Sought is the one among 12 point defects in crystals that contain arsenic whose change in volume per atom equals 0.856 % within 0.100 %. Each candidate is calculated in turn with GFN1-xTB using tblite. For each candidate, earlier calculations provide the distance to the site's neighbours:

```
candidate   crystal structure                      defect  mean distance to neighbours (Å)
In5As4P                   R3m  Te-doped, cell of 30 atoms                           2.8543
Al2Ga3As4P                R3m                     6.25% S                           2.4737
Al3As2P                 I-4m2  Ge-doped, cell of 30 atoms                           2.5772
AlAs                 wurtzite  Zn-doped, cell of 36 atoms                           2.5271
B4AsN3                   P3m1                     8.33% C                           1.6335
Ga6BiAs5                   Cm  Ge-doped, cell of 36 atoms                           2.4988
Ga3As2P                  P3m1  Be-doped, cell of 24 atoms                           2.3195
Ga5InAs3P3                 Pm   S-doped, cell of 24 atoms                           2.5417
In3AsP2                 I-4m2  Sb-doped, cell of 30 atoms                           2.7833
Al2Ga2AsP3               Fmm2  Cd-doped, cell of 32 atoms                           2.6627
Al5GaAs6                 P3m1                       5% Si                           2.3790
Al5As3P2                  R3m  Te-doped, cell of 30 atoms                           2.6260
```

Earlier results for point defects in crystals that contain arsenic show that those with a larger distance to the site's neighbours mostly also have a larger change in volume per atom. This guides the choice of candidates. The search begins with Te-doped In5As4P, which gives 2.363 %. For Te-doped Al5As3P2, chosen for its smaller distance to the site's neighbours of 2.6260 Å after a result that was too high, the calculation gives 4.029 %. For Te-doped Al5As3P2, the value moved the wrong way despite the distance to the site's neighbours, which shows that the distance to the site's neighbours does not decide everything. The search continues from here. The next candidate, Al5GaAs6 with 5% Si, has a smaller distance to the site's neighbours (2.3790 Å), as the last result was too high. It gives 0.888 %. That is close enough to 0.856 %, so the search stops after three runs.